Using LDA in FLEUR, I calculate the band gap of 13 crystals that contain scandium one at a time until one reaches 3.35 eV within 0.04 eV. The geometries come from a prior relaxation carried out with PBEsol.

Below, each candidate is listed with its mean atomic mass, which I already have.

```
candidate   structure  mean atomic mass (u)
ScGaN2           C2/m                 35.67
Sc2O3           P-3m1                 27.58
YScN2            P3m1                 40.47
YSc2GaN4        I-4m2                 38.07
Sc3SnB          Pm-3m                 52.88
ScN          P6_3/mmc                 29.48
ScPd        CsCl type                 75.69
Sc3AlInN5        P2/m                 34.67
ScAlIn4N6        P3m1                 51.27
ScNi3      Cu3Au type                 55.26
Y2ScAlN4         Cmmm                 38.22
Sc2CdSnO6       P-6m2                 41.70
Sc3SnC          Pm-3m                 53.12
```

For crystals that contain scandium, earlier results link a higher mean atomic mass to a lower value of band gap in most cases. I pick candidates with this in mind.

The first candidate is Sc3SnB, with a band gap of 0.00 eV.

Below the target. A crystal with a lower mean atomic mass comes next, Sc2O3 with 27.58 u, giving 3.37 eV.

With this crystal the search is complete after two runs.